Strain along [100] under uniaxial stress as a handle on the minimum direct gap of Mg5ZnO6 (C2/m)

I looked for the strain along [100] under uniaxial stress that brings the minimum direct gap of Mg5ZnO6 (C2/m) to 5.836 eV, within 0.006 eV, using HSE06@PBE in GPAW. For the geometries, I used structures that had already been relaxed with PBEsol, a different method. The calculations can only be done at -3.6, -2.4, -1.2 and 0 %. Any answer has to come from that set.

The first setting tried is -2.4 %, which gives 5.857 eV. The value is above the target, but a single run doesn't show the direction. A second run at -3.6 % gives 5.884 eV. From the last two runs, a linear estimate gives about -1.5 %. The next run is at -1.2 %, the closest setting available, and it gives 5.825 eV. So the search ends without a match. The results for -2.4 % and -1.2 % bracket 5.836 eV, but both are outside the tolerance. The nearest is -1.2 % at 5.825 eV, and a linear interpolation suggests the target would be reached at about -1.6 %.